Which of these 13 crystals of space group R3m has a bulk modulus of 212.22 GPa, within 7.00 GPa? I calculated the bulk modulus with PET-OMat-S in UPET 0.3.1, one candidate at a time.

The table below gives the mean nearest-neighbour distance of each candidate, taken from earlier calculations.

<table>
<tr><th>candidate</th><th>mean nearest-neighbour distance (Å)</th></tr>
<tr><td>Al2Ga3Sb2P3</td><td>2.4432</td></tr>
<tr><td>NaSc3HgSbAs3</td><td>2.7308</td></tr>
<tr><td>SnSeS</td><td>2.6544</td></tr>
<tr><td>Ge2SnN4</td><td>2.0019</td></tr>
<tr><td>In4BSb5</td><td>2.6973</td></tr>
<tr><td>B2PN</td><td>1.6928</td></tr>
<tr><td>TaVWC2</td><td>2.1213</td></tr>
<tr><td>B4SbAsP2</td><td>2.0167</td></tr>
<tr><td>CoNi2Cu2</td><td>2.4780</td></tr>
<tr><td>Ga7P5N2</td><td>2.2111</td></tr>
<tr><td>Ga4InSb3As2</td><td>2.5903</td></tr>
<tr><td>Ga4B3Sb7</td><td>2.4462</td></tr>
<tr><td>Zr2Hf2N3</td><td>2.2639</td></tr>
</table>

In earlier results for crystals of space group R3m, the bulk modulus is mostly lower when the mean nearest-neighbour distance is larger. This trend guides the choice.

1. I began with Ga7P5N2 and got 84.84 GPa.
2. Since the result is below the target, I picked B2PN, with a smaller mean nearest-neighbour distance of 1.6928 Å. Its result is 216.14 GPa.

This crystal fits the target within the tolerance, and I stopped the search after two runs.